## Finding the biaxial strain in the (010) plane at which TiVP2 (Imm2) reaches a target mean nearest-neighbour distance

For TiVP2 (Imm2), we look for the biaxial strain in the (010) plane that brings the mean nearest-neighbour distance to 2.3971 Å, within 0.0009 Å. The runs are done with LDA in SIESTA 5.4.2. Runs can only be done at 0, +0.8, +1.6 and +2.4 %. Nothing in between is available.

At 0 %, the first calculation yields 2.3910 Å. The value so far is too low. Since stretching a crystal usually moves its atoms apart, the next run moves to +0.8 %, which gives 2.3973 Å. That is close enough to the target of 2.3971 Å, so the search stops here after two runs. Between the runs, interpolation gives about +0.775 % as the point of exactly 2.3971 Å.